The search covers 11 crystals that contain sodium and seeks a maximum zone-centre phonon frequency without LO shift of 473.05 cm⁻¹, within 20.00 cm⁻¹. Each step is one PET-MAD-S 1.6 calculation in UPET 0.3.1. The mean atomic mass of each candidate is already known:

| candidate | structure | mean atomic mass (u) |
|---|---|---|
| KNa2SbCl6 | P4/m | 41.95 |
| Na2CaZnF6 | P4/mmm | 26.54 |
| NaCuSe | P4/nmm | 55.17 |
| NaLiNb2O4 | P-3m1 | 34.97 |
| NaAlMo2O8 | P2 | 30.82 |
| Na2Be2SbAs | P-6m2 | 43.45 |
| NaSr2AsI2 | P-6m2 | 87.83 |
| BaNa4S2Cl2 | P4/mmm | 40.48 |
| Cs2NaYF6 | Fm-3m | 49.17 |
| Na2CdSi | F-43m | 46.62 |
| NaSnIBr2 | P4/mmm | 85.68 |

In earlier results for crystals that contain sodium, mean atomic masses and maximum zone-centre phonon frequencies without LO shift mostly move in opposite directions. A higher mean atomic mass thus suggests a lower maximum zone-centre phonon frequency without LO shift. First candidate: NaCuSe, with 183.75 cm⁻¹. The result is below the target. A lower mean atomic mass is needed, so NaLiNb2O4 (34.97 u) comes next and gives 652.34 cm⁻¹. The result is above the target. A higher mean atomic mass is needed, so Cs2NaYF6 (49.17 u) comes next and gives 464.29 cm⁻¹. The search is over: this is the crystal sought. Total: three runs.